# Search among films with (100) faces for a target electron affinity

Candidates: 10 films with (100) faces. Wanted: an electron affinity of 5.137 eV, allowing 0.100 eV. Each is calculated in turn with PBEsol in Quantum ESPRESSO.

Earlier calculations already give the band gap of every candidate. Listed below.

```
candidate       crystal structure   film  band gap (eV)
ZrO2(100)                  Pca2_1  7.9 Å            3.6
CaLaAlO4(100)                I4mm  5.6 Å            2.2
CaLi2GeO4(100)              I-42m  5.1 Å            3.5
Ag2S(100)                    Cmcm  4.6 Å            2.1
RuPbO4(100)               P-42_1m  4.7 Å            0.3
TiSnO4(100)                Pmn2_1  7.7 Å            1.5
BaZnSO(100)                  Cmcm  7.8 Å            2.0
AlGa2P2N(100)                Imm2  3.6 Å            1.1
ZrGeO4(100)                  Cmmm  6.5 Å            1.8
Al5As4P(100)                 Imm2  6.0 Å            0.2
```

Within films with (100) faces, earlier results suggest that a larger band gap mostly means a smaller electron affinity. Candidates picked with that in mind. The first crystal calculated is Ag2S(100), giving 3.541 eV. That is below the target. Moved to a smaller band gap with RuPbO4(100), at 0.3 eV. Result: 5.164 eV. This crystal meets the target of 5.137 eV. Search ended after two runs.